## Films with (010) faces screened for a target ionisation energy

Calculations with rSCAN in VASP are used to identify which of 11 films with (010) faces has an ionisation energy of 7.3 eV, to within 0.1 eV. They are done one candidate at a time. Structural relaxation was carried out beforehand, with PBEsol. Values of the band gap from earlier calculations are available for all candidates and are listed below.

```
candidate,crystal structure,film,band gap (eV)
CsRbCu2O4(010),Amm2,5.1 Å,1.3
Ga2AsP(010),Cm,11.7 Å,1.5
Ge4SnTe3Se2(010),Cm,6.2 Å,0.6
CsInTe3(010),P2_1/c,19.9 Å,1.4
Sc2AlIn3N6(010),–,"10 Å, N at the surface",0.6
AgBi2S3Br(010),P2_1/m,10.0 Å,1.4
Li2HfO3(010),C2/c,8.9 Å,3.7
TiO2(010),Pbca,13.8 Å,2.7
Al4GaAs5(010),Imm2,10.1 Å,1.1
ZnCd3Se4(010),Cm,6.3 Å,2.3
TaVO5(010),P2_1/m,3.7 Å,2.1
```

Since earlier results for films with (010) faces show that a larger band gap mostly comes with a higher ionisation energy, the candidates are chosen with this in mind.

We begin with TiO2(010), which gives 8.2 eV. The result exceeds the target. The next candidate therefore has a smaller band gap: TaVO5(010) (2.1 eV), which gives 7.2 eV. Since this is within the tolerance, this crystal is the one that was looked for.